Which of 10 crystals that contain barium has a density of states near the Fermi level of 1.03 states/eV per atom, within 0.02 states/eV per atom? To answer this, we run MS2 calculations in VASP 6.6.1, one candidate at a time. For the geometry, we rely on a prior relaxation with PBEsol. The table below lists the known mean atomic mass of each candidate.

| candidate | structure | mean atomic mass (u) |
|---|---|---|
| Ba3N | P6_3/mcm | 106 |
| Ba2TiNbO6 | P4/mmm | 51 |
| Ba2NbVO6 | P4/mmm | 51 |
| BaSiBH | P3m1 | 44 |
| BaNbMnAs2 | I-4m2 | 87 |
| Ba3P | P6_3/mcm | 111 |
| BaFeO3 | cubic perovskite | 48 |
| Ba2TaRuO6 | P4/mmm | 65 |
| BaAl2PbO6 | P4/mmm | 49 |
| Ba2TaFeO6 | P4/mmm | 61 |

The choice follows a trend from earlier results. In crystals that contain barium, the density of states near the Fermi level is mostly higher when the mean atomic mass is higher. Our first calculation treats Ba2NbVO6 and gives a density of states near the Fermi level of 0.23 states/eV per atom. To raise the result, we look for a crystal with a higher mean atomic mass. Ba3P, at 111 u, gives 1.04 states/eV per atom. This matches 1.03 states/eV per atom within the tolerance, so the search ends here after two runs.